**Picking out one of the crystals that contain fluorine by its band gap**

Among 14 crystals that contain fluorine, we look for one with a band gap of 2.340 eV, within 0.200 eV. We calculate candidates one by one with r2SCAN+rVV10 in VASP. Before these calculations, we relax the crystal structures with PBE+D3(BJ).

The table lists the mean atomic mass of each candidate, which we already know.

```
candidate   structure  mean atomic mass (u)
TaNF             P3m1                    71
Ca2SnPbF8        P4mm                    47
InH4NF4        I4/mcm                    21
TiF4           I4/mmm                    25
Rb4SrSe2F2     P4/mmm                    69
ScAuH2F2          R3m                    47
BiF5             I4/m                    51
SbOF             Pnma                    52
LuAgPF            R3m                    83
TaPF             P3m1                    77
SnF4           I4/mmm                    39
SbI3Cl7F           P1                    64
Au2IF            Amm2                   135
GaAuF4           Cmmm                    57
```

Earlier results for crystals that contain fluorine show that those with a higher mean atomic mass mostly have a smaller band gap. We use this to guide the choice.

We start with SnF4, whose band gap comes out at 3.888 eV. That is too high, so we turn to a crystal with a higher mean atomic mass: SbI3Cl7F, with 64 u. It gives 1.476 eV. Joining the last two results with a straight line, we expect the target near a mean atomic mass of 55 u. The nearest candidate left is GaAuF4, with 57 u. It yields 0.550 eV. Contrary to the rule of thumb, GaAuF4 takes us further from the target. Clearly, the mean atomic mass is not all that counts. Since the value lies below the target, we move to a lower mean atomic mass and take Ca2SnPbF8, at 47 u. It yields 3.718 eV. A linear estimate from the last two results points to a mean atomic mass of about 51 u. We take BiF5, at 51 u the closest remaining candidate, and obtain 2.354 eV. This crystal meets the requirement, and we end the search.